Sn (diamond): search over pressure for a target mean nearest-neighbour distance

Target for Sn (diamond): a mean nearest-neighbour distance of 2.8277 Å, within 0.0020 Å. I change the pressure and calculate each setting with r2SCAN in GPAW 26.7.0. Runs are possible at 0, 0.5, 1 and 2 GPa and at no other setting.

Starting at 0 GPa, I get 2.8374 Å.
Result is too high. From physics, pressure usually brings the atoms closer together. Next I ran 0.5 GPa, and it gave 2.8269 Å.
Good enough: the result is within tolerance, and I made two runs in total.